At which biaxial strain in the (0001) plane does the minimum direct gap of LuYN2 (P-3m1) come to 1.624 eV, to within 0.003 eV? This question is addressed through HSE06 calculations carried out in VASP 6.6.1. It should be noted that results can be obtained only at -1.2, 0, +1.2 and +2.4 %.

The initial run was made at -1.2 % and produced 1.508 eV. The starting setting was the most extreme one available. Its value fell short of the target. Settings on the far side do not exist, so the search moved the other way. With +1.2 %, the value is 1.617 eV.

The direction of the last step was correct, but its size was not sufficient. Proceeding further to +2.4 % gave 1.625 eV. The result is within the tolerance, so no further runs are required. If the runs are interpolated, 1.624 eV exactly is expected at approximately +2.25 %.